### Finding one of the chlorine-doped crystals with the wanted change in volume per atom

The question for this part of the work was which of 12 chlorine-doped crystals reaches a change in volume per atom of 3.293 %, within 0.200 %. We answered it with PBEsol calculations in Quantum ESPRESSO, one candidate after another. Earlier calculations have already given the distance to the site's neighbours for every candidate, and these values are collected in the following table.

<table>
<tr><th>candidate</th><th>crystal structure</th><th>defect</th><th>mean distance to neighbours (Å)</th></tr>
<tr><td>Sn3Te2Se</td><td>P-3m1</td><td>Cl-doped, cell of 24 atoms</td><td>3.0541</td></tr>
<tr><td>K2TaNbO6</td><td>P4/mmm</td><td>Cl-doped, cell of 30 atoms</td><td>2.4166</td></tr>
<tr><td>Li5GaTeN2</td><td>P4/mmm</td><td>Cl-doped, cell of 36 atoms</td><td>2.8612</td></tr>
<tr><td>HfTiO4</td><td>P-42_1m</td><td>Cl-doped, cell of 24 atoms</td><td>2.4582</td></tr>
<tr><td>K9Te3H2F</td><td>P-3m1</td><td>Cl-doped, cell of 30 atoms</td><td>3.5873</td></tr>
<tr><td>TiNbB4</td><td>P6/mmm</td><td>Cl-doped, cell of 24 atoms</td><td>2.1553</td></tr>
<tr><td>TaCu3S4</td><td>P-43m</td><td>Cl-doped, cell of 32 atoms</td><td>2.6407</td></tr>
<tr><td>CdSe</td><td>zinc blende</td><td>Cl-doped, cell of 32 atoms</td><td>2.7902</td></tr>
<tr><td>LaTa3O9</td><td>C2/m</td><td>Cl-doped, cell of 26 atoms</td><td>2.4258</td></tr>
<tr><td>PtIrO4</td><td>Cmmm</td><td>Cl-doped, cell of 24 atoms</td><td>2.1567</td></tr>
<tr><td>TiIrO4</td><td>Cmmm</td><td>Cl-doped, cell of 24 atoms</td><td>2.3438</td></tr>
<tr><td>TiN</td><td>I4/mmm</td><td>Cl-doped, −1% biaxial strain in the (001) plane, cell of 32 atoms</td><td>2.3261</td></tr>
</table>

For chlorine-doped crystals, previous results indicate that the change in volume per atom tends to be smaller where the distance to the site's neighbours is larger, and the choice of the next candidate followed this trend.

For Cl-doped CdSe, the first candidate, the change in volume per atom turned out to be 1.275 %. With the value below the target, we moved to Cl-doped LaTa3O9, whose distance to the site's neighbours of 2.4258 Å is smaller, and found 3.252 %. This is the crystal that was sought, so the search ended here after two runs.